Search among films that contain selenium for a given ionisation energy

This section searches 10 films that contain selenium for one with an ionisation energy of 5.434 eV to within 0.040 eV, calculating the ionisation energy of each candidate in turn with PBEsol in VASP 6.6.1.

Values of the band gap from earlier calculations are given for each candidate in the table below.

```
candidate	crystal structure	film	band gap (eV)
Zn3SeS2(100)	Imm2	9.6 Å	2.183
In4CdP4Se(11-20)	R3m	4.2 Å	1.734
Ge2SeS(010)	Cm	5.8 Å	0.525
MgZn3Se2S2(11-20)	P3m1	9.8 Å	2.244
Zn3Hg2SeS4(11-20)	R3m	4.0 Å	2.060
Zn5TeSe2S2(100)	Imm2	4.0 Å	1.856
CsKSe(110)	half-Heusler	14.2 Å	1.652
Al6SeC3S2(10-10)	–	10 Å, Al at the surface	1.541
Ag2Se(100)	Cmcm	4.6 Å	1.798
Cd2SeS(010)	Pmc2_1	7.3 Å	1.319
```

Earlier results for films that contain selenium show that those with a larger band gap mostly have a higher ionisation energy. This guides the choice of candidates.

The first candidate is Ag2Se(100). Its ionisation energy comes out as 5.535 eV. The value is above the target. The next candidate, In4CdP4Se(11-20), has a smaller band gap (1.734 eV) and gives 5.417 eV. This meets the target within the tolerance, and the search among the crystals ends here.